MoSeS (R3m): the biaxial strain in the (0001) plane required for a specified effective electron mass

The question addressed here was at which biaxial strain in the (0001) plane the effective electron mass of MoSeS (R3m) would equal 0.571 mₑ to within 0.006 mₑ. It was answered with PBE calculations in GPAW 26.7.0. Structural relaxation had been carried out beforehand with PBE+D3(BJ), and those structures were used without change. The grid of settings comprised -2, -1, 0 and +1 % only.

The initial setting was -2 %, giving 0.492 mₑ.

A value that was too low came from the first run, which used an extreme setting. The remaining settings all lay on one side, so 0 % was taken next, with a result of 0.569 mₑ.

The result met the target of 0.571 mₑ within the tolerance, so no further runs were made.